This section searches 10 crystals of three elements for a crystal with a bulk modulus of 89.72 GPa, to within 7.00 GPa. Each candidate in turn is calculated in the unnamed code with PBEsol. For every candidate the volume per atom is already known from earlier calculations. The table below collects these values.

| candidate | structure | volume per atom (Å³) |
|---|---|---|
| HfTiN | Cmmm | 13.542 |
| FeCo4Ni4 | I4/mmm | 10.484 |
| AlRu2Mo | P4/mmm | 13.877 |
| Al4GaN5 | R-3m | 8.502 |
| Cd2HgO3 | R-3m | 14.931 |
| TiV2N | P4/nmm | 11.381 |
| HfCdN2 | I4_1/amd | 12.529 |
| TiWO4 | Imm2 | 16.045 |
| ZrTa6C7 | R-3m | 11.160 |
| Ge3SnSe8 | C2 | 27.853 |

Within crystals of three elements, earlier results show the bulk modulus mostly falling as the volume per atom rises, so that a larger volume per atom points to a lower bulk modulus. This guides the selection.

The search starts with Cd2HgO3. Its bulk modulus is 109.51 GPa. Above the target as it is, this result calls for a crystal with a larger volume per atom. The choice falls on TiWO4, with 16.045 Å³, which gives 87.82 GPa. Since this falls within the tolerance, the search is complete and this crystal is the answer.